Search among films with (001) faces for a crystal with a set ionisation energy

Among 13 films with (001) faces, a crystal with an ionisation energy of 3.615 eV, within 0.200 eV, is sought. Candidates are calculated one after the other with HSE06@PBE in GPAW. Prior to these calculations, all structures were relaxed with r2SCAN.

For each candidate, the band gap has been determined in earlier calculations. These values are collected in the table below.

```
candidate,crystal structure,film,band gap (eV)
YN(001),rock salt,12.1 Å,1.356
CsI3(001),Pnma,5.0 Å,3.017
Si3Ge2(001),C2/m,"10.7 Å, H-capped",1.900
ZrO2(001),P2_1/c,5.2 Å,5.827
RbBSe3(001),P2_1/c,5.9 Å,2.570
MgS(001),rock salt,7.8 Å,3.843
Na2Be2O3(001),P2_1/c,9.8 Å,4.628
AlN(001),rock salt,6.1 Å,4.350
CaMoO4(001),I4_1/a,11.3 Å,5.194
KHgSe(001),C2/m,21.7 Å,1.337
Ag2CO3(001),P2_1/m,14.8 Å,2.130
RbCl(001),rock salt,10.0 Å,5.992
KNaTe(001),Pnma,4.6 Å,2.485
```

For films with (001) faces, it is known from earlier results that a larger band gap mostly goes with a higher ionisation energy. Candidates are chosen with this in mind.

A first calculation was made for RbCl(001), giving 7.025 eV. That is too high, so the next candidate should have a smaller band gap: RbBSe3(001), with a band gap of 2.570 eV. It gives 5.234 eV. Since the result was too high, KHgSe(001) was chosen next for its smaller band gap of 1.337 eV. A value of 3.629 eV was obtained. A value of 3.629 eV, obtained for KHgSe(001), meets the target of 3.615 eV, so no further candidates were calculated after three runs.